For ZrTi2GeO8 (P2), we look for the strain along [010] under uniaxial stress that gives a band gap of 2.731 eV within 0.006 eV. The band gap is calculated with PBE, using Quantum ESPRESSO 7.5. Only the following settings can be used in a run: -1.5, 0, +1.5 and +3 %.

We start at 0 %. The result is 2.692 eV. The result is too low, and one point does not give a direction. A second run at +1.5 % gives 2.650 eV. The linear estimate from the last two runs is about −1.4 %. At −1.5 %, the nearest available setting, the result is 2.728 eV. This is within the tolerance, so the search ends.